Using PBE+D3(BJ) in GPAW, I calculate the formation energy of 13 crystals of three elements one by one until one comes to -1.82 eV/atom, within 0.06 eV/atom. Below is the mean atomic mass of all candidates, known before the search.

| candidate | mean atomic mass (u) |
|---|---|
| PdPtS2 (C2/m) | 91.41 |
| Zr3PtSe8 (P-3m1) | 91.71 |
| Pt3Sn2Se10 (P-3m1) | 107.49 |
| Hf2Br3Cl3 (P-62m) | 87.88 |
| InAgCl4 (C2/m) | 60.75 |
| Sb8Se3S9 (Pm) | 74.98 |
| ZrSn4Se10 (P-3m1) | 90.38 |
| VPt2Se6 (C2/m) | 101.66 |
| W3MoS8 (Pmm2) | 75.33 |
| AlCuI4 (C2/m) | 99.69 |
| In3Sb2As (Imm2) | 110.48 |
| NaBiO2 (P4mm) | 65.99 |
| LaTaCl8 (P2) | 60.35 |

Among crystals of three elements, earlier results show that a higher mean atomic mass mostly comes with a higher formation energy. So I use the mean atomic mass to decide which candidate to try. My first calculation is for In3Sb2As, which gives -0.09 eV/atom. This is too high, so I take a crystal with a lower mean atomic mass next: LaTaCl8, whose mean atomic mass is 60.35 u. It gives -1.81 eV/atom. That fits -1.82 eV/atom within the tolerance, and the search ends after two runs.